## Crystals that contain sulfur: screening by minimum optical phonon frequency

Among 11 crystals that contain sulfur, the one with a minimum optical phonon frequency of 61 cm⁻¹, within 2 cm⁻¹, is sought. Candidates are calculated one after another with PET-OMAD-S, using UPET. The candidates and their bulk moduli, taken from earlier calculations, are as follows.

| candidate | structure | bulk modulus (GPa) |
|---|---|---|
| KCu4S3 | P4/mmm | 50 |
| CuInS2 | R-3m | 62 |
| TiZnCu2S4 | I-42m | 86 |
| NaAg2SbS4 | I-42m | 39 |
| Hg6TeSe3S2 | C2 | 50 |
| K3SbS3 | R3c | 16 |
| Zn2TeS | P-4m2 | 60 |
| Zn2HgS3 | P3m1 | 68 |
| MgCdHgS3 | P3m1 | 58 |
| IrSbS | P2_13 | 149 |
| ZnCd2SeS2 | P3m1 | 60 |

Among crystals that contain sulfur, earlier calculations indicate that those with a higher bulk modulus generally also have a higher minimum optical phonon frequency, and the selection was made on this basis.

1. Starting with CuInS2, the calculated value is 72 cm⁻¹.
2. To lower the result, a candidate with a lower bulk modulus is selected: KCu4S3 (50 GPa), giving 61 cm⁻¹.

This crystal is therefore the one sought.